The question is which of 10 crystals of space group P3m1 has a band gap of 0.267 eV, within 0.050 eV. I calculated candidates one at a time using LDA in GPAW 26.7.0. I used structures that had already been relaxed with PBEsol. I had the mean atomic mass for every candidate beforehand. Here it is:

| candidate | mean atomic mass (u) |
|---|---|
| Al3P2N | 26 |
| WSiC2 | 59 |
| Al6AsP5 | 33 |
| PdPtBiSb | 158 |
| Si3Ge | 39 |
| InAlN2 | 42 |
| HgCdSe2 | 118 |
| Cu2ICl | 72 |
| Al3Ga2InN6 | 35 |
| ScInN2 | 47 |

For crystals of space group P3m1, earlier results point to a pattern: a higher mean atomic mass usually comes with a smaller band gap. That is what I went by here.

1. I began with WSiC2 and got 0.000 eV.
2. That is too low, so next is a crystal with a lower mean atomic mass: Si3Ge, with 39 u. It gives 0.288 eV.

That matches the target of 0.267 eV within the tolerance, so this crystal is the one, found after two runs.